Which of the crystals of space group Pnma came closest to the wanted minimum optical phonon frequency

In this example we had 10 crystals of space group Pnma and wanted to find one with a minimum optical phonon frequency of 108.1 cm⁻¹, within 3.0 cm⁻¹. We calculated the minimum optical phonon frequency with PBEsol in VASP, one candidate at a time. The following table shows the bulk modulus for each candidate, taken from earlier calculations.

| candidate | bulk modulus (GPa) |
|---|---|
| TaPdSi | 224.06 |
| ZrPdSi | 176.68 |
| CuAsS | 79.20 |
| Ba2Si | 25.53 |
| LaGe | 70.67 |
| Sr2Ge | 29.56 |
| LuPtSi | 154.94 |
| TiPdSi | 182.35 |
| AuAsS | 69.42 |
| AgAsS | 57.94 |

Among crystals of space group Pnma, a higher bulk modulus had mostly gone together with a higher minimum optical phonon frequency in earlier results. This pattern helped us decide which candidate to try.

We started with LuPtSi. Its minimum optical phonon frequency was 82.5 cm⁻¹. Too low. We moved to a crystal with a higher bulk modulus and chose TiPdSi, at 182.35 GPa. Its result was 107.1 cm⁻¹. Since this matched the target of 108.1 cm⁻¹ closely enough, we had found the crystal we wanted.